At which biaxial strain in the (110) plane does the density of TiPt3 (Cu3Au type) reach 17.03 g/cm³, within 0.02 g/cm³? We answer this with a series of PET-OMat-S calculations in UPET 0.3.1. Only the settings -0.5, 0, +0.5 and +1 % were available for the calculations, and any answer must be drawn from them.

We begin at +1 %, which yields 16.91 g/cm³. The value so far was too low. Because stretching a crystal usually lowers its density, the next run used +0.5 %, which gave 17.02 g/cm³. That is close enough to the target of 17.03 g/cm³, and the search is complete after two runs.